At what strain along [1-100] under uniaxial stress does the Fermi velocity of CuIr (WC type) reach 2.997 ×10⁵ m/s, within 0.006 ×10⁵ m/s? Calculations with PBEsol in FLEUR MaX-R8.1 answer this. Each run must use one of the listed settings. These are -2.25, -1.5, -0.75 and 0 %.

The search begins at -2.25 %, with a result of 3.114 ×10⁵ m/s. Because the first run sat at the end of the range and came out too high, only one side can be searched. -1.5 % is tried next. It yields 3.071 ×10⁵ m/s.

Next comes a linear estimate. The last two runs point to about -0.21 %. At 0 %, the closest setting, the result is 3.000 ×10⁵ m/s. It meets the tolerance. In total the search took three runs.